This search varies the strain along [010] under uniaxial stress for Si3GeSn2 (Imm2). The target is a mean nearest-neighbour distance of 2.4710 Å, give or take 0.0007 Å. The calculations use PBEsol in GPAW. Calculations can be done for -1.5, 0, +1.5 and +3 % and for no other setting.

The search begins with a run at +1.5 %, which gives 2.4756 Å. So far the result is too high. Since stretching a crystal usually moves its atoms apart, the next run uses 0 %. The result is 2.4727 Å. A straight line through the last two runs reaches the target at about −0.9 %. The nearest available setting is −1.5 %. It gives 2.4691 Å. Between −1.5 % and 0 % the result passes the target of 2.4710 Å. Still, neither setting comes within the tolerance. We report 0 %, with 2.4727 Å, as the closest. The target would be reached at about −0.7 % on a straight line between them.